We look for a crystal among 13 crystals that contain titanium whose refractive index is 2.21, to within 0.04. Each candidate is calculated in turn with r2SCAN+D3(BJ), using the unnamed code.

The following table lists the minimum direct gap of each candidate, taken from earlier calculations.

| candidate | minimum direct gap (eV) |
|---|---|
| CaTiO3 (R3c) | 3.27 |
| La2MgTiO6 (R-3) | 3.79 |
| SrTiO3 (R3c) | 2.45 |
| SrTiO3 (cubic perovskite) | 2.64 |
| TiZnF6 (R-3) | 4.62 |
| TiO2 (rutile) | 2.23 |
| MgTiO3 (R3c) | 4.07 |
| TiO2 (I4_1/amd) | 2.88 |
| TiGeO4 (P6_3mc) | 4.88 |
| CdTiO3 (R3c) | 3.05 |
| TiO2 (P6_222) | 4.03 |
| BaTiF6 (R-3m) | 5.17 |
| TiO2 (P4_2/mnm) | 2.23 |

In earlier results for crystals that contain titanium, crystals with a larger minimum direct gap were mostly found to have a lower refractive index. This is taken into account when selecting the next candidate.

We start with CaTiO3, which gives 2.30. To bring the value down, we go to a larger minimum direct gap. The candidate La2MgTiO6, at 3.79 eV, gives 2.20. It matches the target of 2.21 within the tolerance, and the search stops after two runs.